Our target is a volume per atom of 10.314 Å³ for TiVO4 (P-42_1m), with a tolerance of 0.020 Å³. The setting we vary is the biaxial strain in the (100) plane, and each run uses MACE-MPA-0 in MACE 0.3.16. The workflow can run calculations only at -3, -1.5, 0, +1.5 and +3 %.

Our first setting is -1.5 %. The result is 10.436 Å³.

The current value is too high. Since stretching a crystal usually gives it more volume, the next setting has to lie on the side that corrects this, which is -3 %. It gives 10.302 Å³. The result is within the tolerance, which ends the search.